The goal is a density of 5.32 g/cm³, within 0.30 g/cm³. The candidates are 12 crystals of space group Pm-3m. We calculate them one after the other with BEEF-vdW, using VASP. For every candidate, the mean atomic mass is known in advance. Here it is.

```
candidate,mean atomic mass (u)
Pt4SeS3,119.4
Zr4C3N,51.9
Y3InO,79.5
Ti4C3N,30.2
Ti3CrN4,31.5
Ca3GeO,41.8
Hf4C3N,95.5
HfTi3CN3,47.0
Pt4Se3S,131.2
Y3AlO,61.9
Ba3InO,108.6
Ta3VC4,80.2
```

Which candidate comes next? For crystals of space group Pm-3m, earlier results help. A higher mean atomic mass there mostly means a higher density. For Ti4C3N, the first candidate, the density is 5.00 g/cm³. This is too low. So we pick a crystal with a higher mean atomic mass: Ti3CrN4, with 31.5 u. It gives 5.52 g/cm³. This value is close enough to 5.32 g/cm³. We have found our crystal.